Crystals that contain platinum: locating a target density

The target is a density of 19.781 g/cm³, within 0.500 g/cm³, among 15 crystals that contain platinum. Each candidate is calculated in turn with LDA, using GPAW. Below, the candidates appear with their mean atomic mass, which is known in advance.

| candidate | mean atomic mass (u) |
|---|---|
| Cu3PtAs2 (P-4m2) | 89 |
| CoPtSi4 (P4/mmm) | 61 |
| PdPtS2 (I4_122) | 91 |
| Pt3Rh (Cmmm) | 172 |
| Al4NiPt3 (Im-3m) | 94 |
| Li2PtH4 (I4/mmm) | 30 |
| Au3Pt (Cu3Au type) | 196 |
| SrPtGe3 (I4mm) | 100 |
| Pt3SnS4 (Pmmm) | 104 |
| Pd5PtGe3 (Amm2) | 105 |
| HfPtSn (half-Heusler) | 164 |
| CuPt2 (I4/mmm) | 151 |
| Pt2Mo (Immm) | 162 |
| Pt9Re (P-6m2) | 194 |
| Al2NiPt (P4/mmm) | 77 |

The choice is guided by earlier results for crystals that contain platinum: those with a higher mean atomic mass mostly have a higher density.

A first calculation, for Al2NiPt, yields 9.942 g/cm³. With the result too low, HfPtSn is chosen for its higher mean atomic mass of 164 u. It returns 13.361 g/cm³. The value is below the target. A candidate with a higher mean atomic mass, Au3Pt at 196 u, gives 20.001 g/cm³. This crystal matches the target of 19.781 g/cm³ and is the one that was looked for. The search ends after three runs.